The aim here is to find the biaxial strain in the (100) plane at which TiO2 (Pbcn) has a volume per atom of 9.95 Å³, within 0.01 Å³, using Buckingham calculations in LAMMPS. Calculations can be carried out only at -1.5, -0.75, 0, +0.75 and +1.5 %, so any answer is restricted to these settings.

A first calculation at 0 % returns 10.00 Å³. At this point the result is too high. It is known that stretching a crystal usually gives it more volume, so the search moves to −1.5 %, obtaining 9.89 Å³. A linear estimate from the last two results puts the target at roughly −0.68 %, so the next run is at −0.75 %. It gives 9.95 Å³. As this falls within the tolerance, the search is complete after three runs.